# LaAlO3 (R-3c): search over biaxial strain in the (11-20) plane for a target maximum zone-centre phonon frequency without LO shift

The question was at which biaxial strain in the (11-20) plane the maximum zone-centre phonon frequency without LO shift of LaAlO3 (R-3c) came to 741.9 cm⁻¹, within 2.0 cm⁻¹. This was answered by PBEsol calculations in VASP 6.6.1. Only the settings 0, +1, +2 and +3 % were available for runs.

A first calculation at +2 % gave 723.6 cm⁻¹. Since the value was too low and one run gave no direction, the next run was placed at +1 %. Result: 740.7 cm⁻¹. The result lay within the tolerance, so the search stopped there.